The question is which of 12 crystals with the fluorite structure has a minimum optical phonon frequency of 281.21 cm⁻¹, to within 40.00 cm⁻¹. The minimum optical phonon frequency is calculated for one candidate at a time with SIESTA 5.4.2 at the PBEsol level. For each candidate the mean nearest-neighbour distance has been computed before, and the results are set out here.

```
candidate  mean nearest-neighbour distance (Å)
VH2                                     1.8075
ZrSe2                                   2.8277
ZrO2                                    2.1997
AuSn2                                   2.9050
ZrH2                                    2.0638
CoSi2                                   2.3079
ScH2                                    2.0471
YH2                                     2.2320
NiSi2                                   2.3405
LuH2                                    2.1462
PtSn2                                   2.8007
TaH2                                    1.9466
```

In earlier results for crystals with the fluorite structure, the mean nearest-neighbour distances and minimum optical phonon frequencies have mostly moved in opposite directions, a larger mean nearest-neighbour distance usually meaning a lower minimum optical phonon frequency. The selection follows this pattern.

For AuSn2, the first crystal calculated, the minimum optical phonon frequency is 106.23 cm⁻¹.

The next candidate, PtSn2, has a smaller mean nearest-neighbour distance, namely 2.8007 Å, since the last result was too low. Its value is 135.86 cm⁻¹.

Of the candidates not yet calculated, CoSi2, with a mean nearest-neighbour distance of 2.3079 Å, lies nearest to the linear estimate of 2.2891 Å. It gives 347.78 cm⁻¹.

On a linear estimate from the last two results, the target corresponds to a mean nearest-neighbour distance of roughly 2.4627 Å. The closest remaining candidate is NiSi2, at 2.3405 Å, which yields 314.39 cm⁻¹.

As the value lies within the tolerance of the target, this crystal is the one sought, found after four runs.